The search described here concerns the pressure at which the lattice parameter c of Ga2InP3 (R3) attains 19.260 Å, allowing a deviation of 0.020 Å. It relies on calculations with PBEsol, run in GPAW. Calculations can be performed only at the following settings: 0, 1.5, 3 and 4.5 GPa.

A first calculation is carried out at 0 GPa and returns 19.559 Å.

The result so far is too high. The relation that pressure usually shortens the lattice parameters determines the side on which the search continues, and the calculation at 1.5 GPa yields 19.448 Å.

The last two runs, joined by a straight line, indicate the target at roughly 4.0 GPa. The closest setting that can be used is 4.5 GPa, where the result is 19.253 Å.

The target of 19.260 Å is met at 4.5 GPa, where the result is 19.253 Å. In all, three runs were made.